This entry tracks a search over thickness of a film with (11-20) faces for MgCdS2 (P3m1). The target is a band gap of 2.80 eV within 0.01 eV, and each run uses r2SCAN in VASP 6.6.1. Runs can be done at 6.1, 8.1, 10.2 and 12.2 Å only.

A first run is made at 8.1 Å and gives 3.00 eV.

That is too high, and one run does not show which way to move, so a second run goes at 12.2 Å. It gives 2.81 eV.

This meets the tolerance. Search finished.